# Screening crystals with the half-Heusler structure for a given maximum zone-centre phonon frequency without LO shift

Target: a maximum zone-centre phonon frequency without LO shift of 207.65 cm⁻¹, within 3.00 cm⁻¹. Candidates: 9 crystals with the half-Heusler structure. Method: PET-OMat-S in UPET 0.3.1, one candidate per run. Known values of the bulk modulus, from previous calculations, for all candidates:

```
candidate,bulk modulus (GPa)
TaIrSn,187.85
CuAgSn,77.88
DyPtBi,85.93
ZnCuP,88.95
LaPtBi,77.99
MgZnSn,41.15
CoPdSi,167.80
CdCuSb,70.20
ScPdSb,101.86
```

Among crystals with the half-Heusler structure, a higher bulk modulus has mostly gone with a higher maximum zone-centre phonon frequency without LO shift in earlier results. The search uses this as a guide.

1. The search starts with CuAgSn, which gives 172.34 cm⁻¹.
2. The value is too low. The candidate ScPdSb has a higher bulk modulus, 101.86 GPa, and its result is 209.58 cm⁻¹.

With this result inside the tolerance, the crystal is identified and the search is complete after two runs.